Here is our question. At which biaxial strain in its plane does the ionisation energy of In6Se5S (single layer) reach 6.152 eV, within 0.006 eV? We answer it with PBEsol calculations in VASP. Keep in mind that only a few settings are available. They are -2.4, -1.2, 0, +1.2 and +2.4 %.

Our starting point is +1.2 %. There the calculation gives 6.014 eV. The result is below the target. We do not yet know the direction to move. We try +2.4 % and get 5.952 eV. From the last two runs, a linear estimate gives about -1.5 %. The nearest available setting is -1.2 %. It yields 6.152 eV. That is what we wanted. The target of 6.152 eV is reached within the tolerance, and the search ends after three runs.